Using PBEsol+DMFT in w2dynamics, candidates among 11 crystals that contain vanadium are calculated one by one until one has a maximum instantaneous d-shell moment within 0.01 μB of 1.74 μB. The crystal structures were relaxed beforehand with another method, r2SCAN. DMFT describes the paramagnet at 600 K.

From earlier calculations, the candidates have the maximum lasting d-shell moments shown in the table.

| candidate | structure | max. lasting moment of a d shell (μB) |
|---|---|---|
| VN | WC type | 0.037 |
| V2W3C5 | P-6m2 | 0.227 |
| Ta2VWN4 | P3m1 | 0.096 |
| TaV3B4 | Imm2 | 0.074 |
| Ti2VWSi4 | Pmm2 | 0.285 |
| Hf3VCo4 | Im-3m | 1.667 |
| V8N | P4_2/mnm | 0.237 |
| TiVAs | P4/nmm | 0.264 |
| VW3 | Fm-3m | 0.055 |
| HfTaVN3 | P-6 | 0.182 |
| V3W | Fm-3m | 0.399 |

Since earlier results for crystals that contain vanadium mostly pair a larger maximum lasting d-shell moment with a larger maximum instantaneous d-shell moment, this trend directs the search.

The search begins with V8N, which gives 1.91 μB. The result lies above the target, so VN, whose maximum lasting d-shell moment is smaller at 0.037 μB, is tried. It gives 1.67 μB. A straight line through the last two results puts the target at a maximum lasting d-shell moment of about 0.095 μB. Of the crystals left, Ta2VWN4 comes nearest (0.096 μB) and gives 1.69 μB. Since the value is too low, the search moves to a larger maximum lasting d-shell moment. The choice is V2W3C5 (0.227 μB), which gives 1.75 μB. Match found. The search is complete after four runs.